## Finding a target elastic constant C11 among crystals of space group P4mm

Among 12 crystals of space group P4mm, the search looks for one with an elastic constant C11 of 109 GPa (within 5 GPa). Each candidate is calculated separately with MACE-MPA-0 in MACE.

Listed below is the volume per atom for each candidate, known from calculations carried out earlier.

```
candidate,volume per atom (Å³)
Al3NiPtRu,13.38
TiAlNiAg,14.87
AlCoRuSn,14.34
LuFeBC,11.67
TiCu2Mo,13.96
Ti2ZnPt,15.49
TiAlCoPt,13.88
Ta4AsBr,22.01
TiAlCoNi,12.65
MnPdPt2,15.24
SrZrPd4Si4,17.48
FeCu3Sb2,16.04
```

Within crystals of space group P4mm, previous results show an opposite trend between the two properties: as the volume per atom increases, the elastic constant C11 mostly decreases. The next candidate is chosen with this in mind. For the first candidate, TiAlNiAg, the calculation gives 156 GPa. Too high, so the next choice is FeCu3Sb2, whose volume per atom is larger (16.04 Å³). The result is 110 GPa. This crystal fits the search, and no further candidates are needed.